Calculations with PBEsol in FLEUR MaX-R8.1 determine which biaxial strain in the (001) plane brings the Fermi velocity of Mn2CoNi (P2/m) to 2.78 ×10⁵ m/s, within 0.02 ×10⁵ m/s. The available settings are restricted to -2.4, -1.2, 0, +1.2 and +2.4 %.

At 0 %, the first calculation yields 2.61 ×10⁵ m/s. This is below the target. One run does not show which direction raises the value, so a second run is made at +1.2 %. It gives 2.51 ×10⁵ m/s. A straight line through the last two runs reaches the target at about -2.0 %. The nearest available setting is -2.4 %, which gives 2.78 ×10⁵ m/s. The value is within the tolerance. The search ends.